Screening crystals of space group P4_2/mnm for a target density

Which of 11 crystals of space group P4_2/mnm has a density of 3.87 g/cm³, within 0.20 g/cm³? The density is calculated with PBE in GPAW 26.7.0, one candidate at a time. Known mean atomic mass of the candidates:

| candidate | mean atomic mass (u) |
|---|---|
| MgO | 20.15 |
| In3Co | 100.85 |
| Zn3Co | 63.77 |
| MnF2 | 30.98 |
| CoGe3 | 69.21 |
| Al3Co | 34.97 |
| CdO | 64.20 |
| Ta2ZnO6 | 58.14 |
| Ta | 180.95 |
| Be | 9.01 |
| Ta2FeO6 | 57.08 |

The choice is guided by earlier results for crystals of space group P4_2/mnm: where the mean atomic mass is higher, the density is mostly higher as well.

First candidate: In3Co, giving 7.94 g/cm³.

To bring the value down, Ta2FeO6 with a lower mean atomic mass (57.08 u) is calculated next: 8.00 g/cm³.

The result for Ta2FeO6 moved away from the target, against the rule of thumb, so mean atomic mass is not all that counts. The search goes on. To bring the value down, MgO with a lower mean atomic mass (20.15 u) is calculated next: 2.62 g/cm³.

A straight line through the last two points calls for a mean atomic mass of about 28.73 u. MnF2, whose mean atomic mass is 30.98 u, comes nearest and gives 3.78 g/cm³.

MnF2 gives 3.78 g/cm³, which meets the target of 3.87 g/cm³, after four runs.